We look for an electron affinity of 4.531 eV, within 0.100 eV, among 9 films with (110) faces. Each candidate gets its own PBE calculation in GPAW.

The table lists the band gap of each candidate from earlier calculations.

```
candidate      crystal structure                    film  band gap (eV)
Pb2ClOF(110)                Cmme                   8.0 Å           2.54
LiI(110)                       –  11 Å, I at the surface           3.60
ZnGeAs2(110)               I-42d                   6.1 Å           0.17
HfSnS4(110)                 Imma                   7.8 Å           0.84
LiCl(110)              rock salt                  14.3 Å           5.17
HfO2(110)               I4_1/amd                   7.1 Å           3.32
MgZnO2(110)               P4/mmm                   4.3 Å           1.21
Rb2KCrF6(110)              Fm-3m                   9.5 Å           1.96
ZrSnSe4(110)                Imma                  10.9 Å           0.63
```

For films with (110) faces, band gap and electron affinity mostly move in opposite directions in earlier results. A larger band gap thus points to a smaller electron affinity. This rule is limited to films with (110) faces. We start with HfSnS4(110), which gives 5.367 eV. Above target. We move to a larger band gap and calculate Rb2KCrF6(110), at 1.96 eV. This gives 2.178 eV. The last two results, joined by a straight line, suggest a band gap of about 1.13 eV. Next is MgZnO2(110), whose band gap of 1.21 eV comes nearest. It gives 3.459 eV. The search ends without a match. The results so far and the search rule place the wanted band gap between 0.84 eV and 1.21 eV. None of the untried candidates falls in that range. The closest result was 5.367 eV, for HfSnS4(110).